Which of 13 crystals of space group P-3m1 reaches a formation energy of -3.6650 eV/atom, within 0.2000 eV/atom? We answer this with rSCAN in VASP, calculating one candidate at a time. Earlier calculations give the mean nearest-neighbour distance of each candidate, listed below.

```
candidate   mean nearest-neighbour distance (Å)
NaLi2LaSb2                               2.9343
HfTa                                     3.0237
Sn3TeSe2                                 3.0431
ZrPdTe4                                  2.8051
HfPdTe4                                  2.7913
Zr2HfO6                                  2.1838
Cd2HgF6                                  2.3336
TaV                                      2.6236
IrMo                                     2.7072
SrSi2Ge2                                 2.6063
Ta2NbC3                                  2.2262
Zr2TiO6                                  2.1124
Ta2NbP3                                  2.5164
```

This trend holds for crystals of space group P-3m1 in earlier results: as the mean nearest-neighbour distance gets larger, the formation energy mostly gets higher. It guides which candidate comes next.

We start with Sn3TeSe2, whose formation energy comes out as -0.3604 eV/atom. To bring the value down, the next candidate is Ta2NbC3, with a smaller mean nearest-neighbour distance of 2.2262 Å. It gives -0.7045 eV/atom. That is too high, so the next candidate has a smaller mean nearest-neighbour distance: Zr2TiO6, at 2.1124 Å. It gives -3.5291 eV/atom. This crystal meets the target, and the search ends.